## Setting the lattice parameter c of MgSe (wurtzite) by varying the pressure

We ask at which pressure the lattice parameter c of MgSe (wurtzite) reaches 6.571 Å, within 0.020 Å. We answer this with PBE calculations in SIESTA. Calculations are available only at 0, 1.5, 3, 4.5 and 6 GPa.

At 0 GPa, the first calculation yields 6.902 Å. The result to date is too high. The next step follows from the fact that pressure usually shortens the lattice parameters. Setting 3 GPa gives 6.747 Å.

Fitting a straight line to the last two points gives roughly 6.4 GPa. The nearest setting we can use is 6 GPa. It returns 6.578 Å. This is within the tolerance, so no further run is needed.

The table below gives every run in chronological order.

| pressure (GPa) | c (Å) |
|---|---|
| 0 | 6.902 |
| 3 | 6.747 |
| 6 | 6.578 |